### Locating the share of O replaced by N at which CeO2 (fluorite) reaches the wanted lattice parameter a

This search fixes the share of O replaced by N for which CeO2 (fluorite) reaches a lattice parameter a of 5.496 Å, give or take 0.002 Å. Calculations: PBE, VASP. The only settings we can calculate are 0, 6.25, 12.5 and 25 %.

The run at 0 % gives 5.464 Å. Since the first run already uses an extreme setting and its value is too low, the search can only move one way. 12.5 % is next and gives 5.483 Å. From the last two runs a straight line gives roughly 21.1 %. We take 25 % as the nearest setting. Result: 5.496 Å. The value is close enough to 5.496 Å, so the search closes after three runs.